# Search over strain along [0001] under uniaxial stress for a target band gap of GaInN2 (P3m1)

The question addressed was at what strain along [0001] under uniaxial stress the band gap of GaInN2 (P3m1) would be 1.42 eV, with a tolerance of 0.01 eV. It was answered by a series of HSE06@PBE calculations in GPAW. The crystal structures had been relaxed beforehand with PBEsol. Only the settings -1.2, 0, +1.2 and +2.4 % were accessible to the calculations.

The first run, at 0 %, gave 1.35 eV. The value was below the target. To establish the direction of change, a second run was made at +2.4 %, and it gave 1.16 eV. From a linear estimate based on the last two runs, the target was expected at about −0.9 %. The next run, at −1.2 %, gave 1.42 eV. As this was within the tolerance, the search stopped at that point.